To find a crystal among 13 crystals of space group I-4 that contain tellurium with an elastic constant C33 of 62.0 GPa (within 0.8 GPa), candidates were calculated one after another at the PBEsol level using VASP 6.6.1.

Earlier calculations provide the mean nearest-neighbour distance for every candidate, as summarized below.

```
candidate	mean nearest-neighbour distance (Å)
GaInAg2Te4	2.6877
Ga2CdTe4	2.6590
CaIn2Te4	2.8452
GaInCdTe4	2.6884
ZnGaInTe4	2.6668
In2CdTe4	2.8092
AlGaCdTe4	2.6600
Cd5Te4Se	2.7286
GaCuHg2Te4	2.6252
ZnGa2Te4	2.6351
LiGaHg2Te4	2.6862
Al2CdTe4	2.6610
Tl2CdTe4	2.8418
```

Earlier results for crystals of space group I-4 that contain tellurium show that those with a larger mean nearest-neighbour distance mostly have a lower elastic constant C33. This guides the choice among the candidates. The first candidate is In2CdTe4, with a calculated elastic constant C33 of 39.3 GPa. The value lies below the target, and the next candidate, ZnGaInTe4, has a smaller mean nearest-neighbour distance of 2.6668 Å. It yields 46.0 GPa. Since the result falls short of the target, we moved to a smaller mean nearest-neighbour distance and calculated GaCuHg2Te4 (2.6252 Å), obtaining 62.3 GPa. As this value agrees with 62.0 GPa within the tolerance, this is the crystal sought, and the search ends here.